# Adjusting pressure to reach a chosen Young's modulus in ScAs (rock salt)

Goal: a Young's modulus of 161.7 GPa (within 2.0 GPa) for ScAs (rock salt), to be reached by adjusting the pressure. All runs used PBEsol in VASP 6.6.1. Runs were possible only at 0, 5, 10 and 15 GPa.

First run at 0 GPa: 143.9 GPa. The result of the first run, made at an end of the range of settings, was too low. That left only the settings on one side. 5 GPa was tried next and gave 161.1 GPa. The search ended here, since the result was inside the tolerance. Total: two runs.